Which biaxial strain in the (0001) plane gives InAlSb2 (R3m) an in-plane stress of 1.94 GPa? We accept any result within 0.20 GPa. To find out, we run PBEsol calculations in VASP. Keep in mind that only a few settings are available. They are -2, -1, +1 and +2 %.

Our starting point is -2 %. There the calculation gives -2.14 GPa. The current value is too low. Here the physics helps, since more stretching needs more tensile stress. The next setting is therefore -1 %. It gives -1.04 GPa. Let us use a straight line through the last two results. It suggests about +1.7 %. The closest setting we can run is +2 %. The result there is 1.87 GPa. This is within the tolerance. So the search stops here.